Here the aim is to adjust the strain along [0001] under uniaxial stress until the maximum zone-centre phonon frequency without LO shift of Ga2PN (P3m1) comes within 2.0 cm⁻¹ of 575.9 cm⁻¹. Each run is a calculation with r2SCAN in VASP. The available settings are limited to -1.2, 0, +1.2 and +2.4 %, and the answer must be sought among these.

The first run, at +1.2 %, gives 564.5 cm⁻¹. The value is below the target, but one run alone does not show which way to move. A second run at +2.4 % yields 550.7 cm⁻¹.

A straight line through the last two results reaches the target at about +0.2 %. The nearest available setting is 0 %, which gives 576.2 cm⁻¹. The value agrees with the target of 575.9 cm⁻¹ within the tolerance, which concludes the search after three runs.